We determine, with r2SCAN in the unnamed plane-wave code, the thickness of a film with (001) faces at which Fe2Ni (I4/mmm) attains a density of states near the Fermi level of 0.719 states/eV per atom to within 0.002 states/eV per atom. The calculations use structures previously relaxed with PBE. The accessible settings are restricted to 5.5, 11.1, 16.6 and 22.2 Å.

The run at 22.2 Å returns 0.712 states/eV per atom. An end setting was tried first, and its result fell below the target. Settings on one side are left, so 11.1 Å is run next, yielding 0.762 states/eV per atom. Bracketed by 11.1 Å and 22.2 Å, the target calls for a run at 16.6 Å, which yields 0.718 states/eV per atom. This is within tolerance, and the search ends.